Among 9 crystals that contain aluminium, we want one whose effective hole mass is 0.29 mₑ, within 0.01 mₑ. The effective hole mass is calculated for each candidate in turn, with HSE06 in the unnamed plane-wave code.

From earlier calculations, the candidates have the following values of minimum direct gap:

```
candidate,structure,minimum direct gap (eV)
AlInCu2SeS3,P1,1.9
AlCu2BSe4,I-4,2.6
Al2Cu2Te3S,C2,2.1
Al5Ga3Sb4As4,Cm,0.7
Zn2AlAgTe4,I-42m,2.0
AlGa4P4N,R3m,0.9
AlGaCu2Te2Se2,C2,1.5
Al5InP6,C222,2.3
ScAlCu2SeS3,P1,2.8
```

Earlier results for crystals that contain aluminium show that a larger minimum direct gap mostly goes with a larger effective hole mass. We use that to guide the choice.

We start with AlCu2BSe4. Its effective hole mass is 0.49 mₑ. Above target, so on to Al2Cu2Te3S, where the minimum direct gap is smaller (2.1 eV). It gives 0.35 mₑ. Linear estimate from the last two results: a minimum direct gap of about 1.9 eV. Among the candidates left, AlInCu2SeS3 is closest (1.9 eV) and gives 0.54 mₑ. That went the wrong way. AlInCu2SeS3 does not follow the rule of thumb, which tells us minimum direct gap is not all that counts. On with the search. Since the value is too high, we try AlGaCu2Te2Se2, which has a smaller minimum direct gap of 1.5 eV. Result: 0.30 mₑ. The search is done, since this crystal is the match. Total: four runs.